This search looked for a crystal among 14 films that contain oxygen whose electron affinity was 5.69 eV to within 0.20 eV. Each candidate was calculated separately with PBE in Quantum ESPRESSO. All structures used here had been relaxed beforehand with PBEsol. The following values of band gap, one per candidate, came from earlier calculations.

| candidate | crystal structure | film | band gap (eV) |
|---|---|---|---|
| LiAlO2(001) | P4_12_12 | 4.7 Å | 3.54 |
| HfWO4(100) | P2_1 | 9.8 Å | 0.36 |
| Y2O3(11-20) | P-3m1 | 5.5 Å | 2.12 |
| Si4PN3O2(110) | – | 9 Å, P at the surface | 1.95 |
| Si4SbN3O2(110) | – | 9 Å, Sb at the surface | 0.68 |
| SnO2(001) | – | 8 Å, O at the surface | 0.76 |
| SnSO(001) | P2_13 | 11.5 Å | 1.06 |
| TaAlO4(100) | C2/m | 11.6 Å | 4.03 |
| AlCoO3(10-11) | R-3 | 7.9 Å | 0.20 |
| MgO(001) | rock salt | 4.2 Å | 3.40 |
| MgZnO2(11-20) | – | 8 Å, Mg at the surface | 0.96 |
| SiGeO4(001) | P-42_1m | 11.1 Å | 1.01 |
| GaPO4(100) | I-4 | 9.9 Å | 3.33 |
| ScGa3O6(0001) | – | 9 Å, Sc at the surface | 2.45 |

Among films that contain oxygen, a larger band gap had mostly gone with a smaller electron affinity in earlier results, and the choice was guided by this.

1. For the first candidate, GaPO4(100), the calculated electron affinity was 5.15 eV.
2. The result was below the target, so the next candidate had a smaller band gap. This was ScGa3O6(0001) (2.45 eV), which gave 1.39 eV.
3. ScGa3O6(0001) went against the expected trend, moving the result away from the target. Since band gap did not account for this alone, the search continued. Being too low, the value called for a crystal with a smaller band gap. AlCoO3(10-11), at 0.20 eV, was chosen and gave 5.61 eV.

The target was met by AlCoO3(10-11), at 5.61 eV, after three runs in total.